Our goal: tune the pressure until the volume per atom of Si5C3 (Pm) comes to 11.232 Å³, to within 0.040 Å³. Each run is an r2SCAN calculation done in VASP. The list of possible settings is short: 0, 3, 6 and 12 GPa. Nothing outside that list can be run.

First we try 0 GPa. The result is 11.676 Å³.

The result is too high. It helps to recall that pressure lowers the volume per atom. Following that, we try 6 GPa, which gives 11.215 Å³. This is close enough to 11.232 Å³, and we can stop after two runs.